This protocol describes a search for the biaxial strain in the (001) plane at which the mean nearest-neighbour distance of MgCdPb2O4 (I4mm) equals 2.233 Å within 0.002 Å. All runs use rVV10 in the unnamed code. Keep in mind that calculations are possible at -0.8, 0, +0.8 and +1.6 % and at no other settings.

Run 1 is made at 0 %. Result: 2.213 Å. Known from physics: stretching a crystal usually moves its atoms apart. With the current value too low, the search moves to +0.8 % and obtains 2.223 Å. Drawing a straight line through the last two results, we expect the target near +1.60 %. The closest setting we can use is +1.6 %. It gives 2.233 Å. With this, the target of 2.233 Å is met within the tolerance, and the search stops.